I look for a minimum direct gap of 0.675 eV, within 0.100 eV, among 10 crystals of space group Cmmm. The calculations are done with PBEsol in VASP, one crystal at a time.

From earlier calculations I already know the formation energy of each candidate:

| candidate | formation energy (eV/atom) |
|---|---|
| SrLi2TaNbO7 | -2.84 |
| BaCaZr2O6 | -3.33 |
| SiGe3O8 | -2.03 |
| TiTeO4 | -1.99 |
| CsScI4 | -1.48 |
| Mg5ZnS6 | -1.33 |
| RbKAl2Cl8 | -1.66 |
| LuNbO4 | -3.12 |
| Sc2GaInN4 | -0.98 |
| ZrHf2Pb3O9 | -2.60 |

Within crystals of space group Cmmm, earlier results point to a trend: the formation energy and the minimum direct gap mostly move in opposite directions. I choose the next candidate with this in mind.

For Mg5ZnS6, the first candidate, I find 1.604 eV.

Too high, then. I move to Sc2GaInN4, whose formation energy is higher at -0.98 eV/atom, and get 0.653 eV.

That is within the tolerance, so this is the crystal I was looking for.